### Tuning the lattice parameter b of SiS2 (P2_1/c) through the share of Si replaced by In

I looked for the share of Si replaced by In at which SiS2 (P2_1/c) has a lattice parameter b of 7.739 Å, within 0.020 Å. The runs used SevenNet-0+D3(BJ) in SevenNet. We can only run it at 0, 6.25, 12.5 and 25 %.

The first run, at 0 %, gave 7.699 Å.

My first run was at an end of the range. The value came out too low. That leaves settings on one side only, so I moved to 12.5 %. It gives 7.838 Å.

A straight line through the two latest results hits the target near 3.6 %. The nearest setting is 6.25 %, and there the result was 7.751 Å.

This lies within the tolerance of the target. The search took three runs.